The task is to find the share of Pb replaced by Ge at which Mg2Pb (antifluorite) has an entropy at 298 K of 38.0 J/(K·mol of atoms), within 0.4 J/(K·mol of atoms). For this, calculations are made with PBEsol in VASP. The choice of settings is limited, since a run can be set up only at 0, 25, 50, 75 and 100 %.

The first run is made at 50 %, and a value of 34.2 J/(K·mol of atoms) is obtained. The result is too low, but with only one run it is not known which way the setting should be changed. A second run is therefore made at 25 %, and 36.2 J/(K·mol of atoms) is obtained. A straight line through the last two runs reaches the target at about 3 %. The nearest setting available is 0 %, where 38.1 J/(K·mol of atoms) is obtained. The difference from the target, 38.0 J/(K·mol of atoms), is now within the tolerance, so the search can be ended.